### Search among films that contain germanium for a wanted electron affinity

The search covers 11 films that contain germanium. Sought: an electron affinity of 4.223 eV within 0.050 eV, calculated with RPBE in GPAW, one candidate per run. All structures had been relaxed with PBE prior to the calculations. Known band gap per candidate, taken from previous calculations:

```
candidate	crystal structure	film	band gap (eV)
SiGeN2O(100)	P2_1	9.7 Å	2.847
Ge2Sn2Te3Se(010)	Cm	6.5 Å	0.755
Ge3N4(0001)	–	8 Å, N at the surface	0.689
SiGeO4(110)	C222_1	5.1 Å	4.404
Ge15P2N18(0001)	–	8 Å, P at the surface	0.953
GeSnO4(100)	Cmmm	13.1 Å	0.707
SiGeSn2(11-20)	R3m	4.3 Å, H-capped	1.820
Ge15As2N18(0001)	–	8 Å, As at the surface	0.890
Si2GeC(11-20)	P3m1	8.7 Å	0.163
Ge3TeSeS(010)	Cm	8.0 Å	0.986
Ge15Sb2N18(0001)	–	8 Å, Sb at the surface	0.758
```

For films that contain germanium, band gap and electron affinity have mostly moved in opposite directions in earlier results: a larger band gap, a smaller electron affinity. Candidates are picked accordingly.

The first candidate, SiGeSn2(11-20), gives 3.000 eV. Since the value is below the target, Si2GeC(11-20) follows, with its smaller band gap of 0.163 eV. It gives 4.232 eV. This crystal meets the target within tolerance, found after two runs. End of search.